### Which biaxial strain in the (001) plane yields the wanted minimum optical phonon frequency for NiSi (Pmmn)

Task: find the biaxial strain in the (001) plane at which the minimum optical phonon frequency of NiSi (Pmmn) reaches 175.70 cm⁻¹, within 0.60 cm⁻¹. Calculations with PET-OMat-S in UPET 0.3.1 answer this. At -0.75, 0, +0.75 and +1.5 % a run is possible, and at no other setting.

Run one: 0 %, giving 183.79 cm⁻¹.

Above target. A second run at +0.75 % is needed to see the direction, and it gives 179.83 cm⁻¹.

From the last two runs, a linear estimate gives roughly +1.53 %. +1.5 % is the nearest setting on offer, and it yields 175.76 cm⁻¹.

That is within the tolerance of the target, so the search ends.